We have 10 crystals that contain magnesium. We want one whose density is 1.938 g/cm³, give or take 0.100 g/cm³. The density comes from MS1 calculations in VASP, one crystal after another.

Known in advance: the mean atomic mass of each candidate. Here it is:

\begin{tabular}{lr}
\hline
candidate & mean atomic mass (u) \\
\hline
MgS (NiAs type) & 28.2 \\
MgS (wurtzite) & 28.2 \\
LiMgN (half-Heusler) & 15.1 \\
MgGeAs2 (I-42d) & 61.7 \\
Mg2TaO3 (P-3m1) & 46.3 \\
MgGa2TeSe3 (P1) & 75.5 \\
LiMgAs (half-Heusler) & 35.4 \\
MgSe (zinc blende) & 51.6 \\
LiMgP (half-Heusler) & 20.7 \\
MgGeN2 (I-42d) & 31.2 \\
\hline
\end{tabular}

For crystals that contain magnesium, a higher mean atomic mass mostly means a higher density. We use this to choose the next candidate. The search begins with MgGeAs2, which gives 4.099 g/cm³. Above the target. Next candidate: LiMgAs, with a lower mean atomic mass of 35.4 u. Result: 3.006 g/cm³. This is too high. So the next crystal should have a lower mean atomic mass. We take LiMgP, with mean atomic mass 20.7 u. It gives 1.942 g/cm³. So this is the crystal we were looking for.